At which biaxial strain in the (0001) plane does the mean nearest-neighbour distance of ZrCo6Ge6 (P6/mmm) come to 2.4539 Å, within a tolerance of 0.0006 Å? This is established through calculations with PBE using GPAW 26.7.0. For this purpose, computations are limited to the values -1.5, 0, +1.5 and +3 %.

The first run, at 0 %, gives 2.4578 Å.
The value exceeds the target, but one run gives no indication of the direction to take. A second run at -1.5 % gives 2.4620 Å.
A linear estimate based on the last two results places the target near +1.4 %. The run is therefore made at +1.5 %, the closest available setting, and yields 2.4540 Å.
The result is therefore close enough to the target of 2.4539 Å, and the search ends after three runs.